We search for the pressure that gives TiMo4 (R-3m) a lattice parameter c of 31.153 Å within 0.020 Å. The lattice parameter c is calculated with PET-OMat-S in UPET. Only the settings 0, 2, 4 and 6 GPa are available for calculation.

Run 1 is at 0 GPa and gives 31.206 Å. The search has so far given a value that is too high. We used the fact that pressure usually shortens the lattice parameters to choose the next setting. That setting is 4 GPa. The result is 31.046 Å.

A straight line through the last two runs reaches the target at about 1.3 GPa. The nearest available setting is 2 GPa, which gives 31.124 Å. The settings 0 GPa and 2 GPa are neighbours among those available. The target of 31.153 Å lies between their results. Neither result is within the tolerance. The closer one comes from 2 GPa, with 31.124 Å. A straight line between the two results reaches the target at about 1.3 GPa.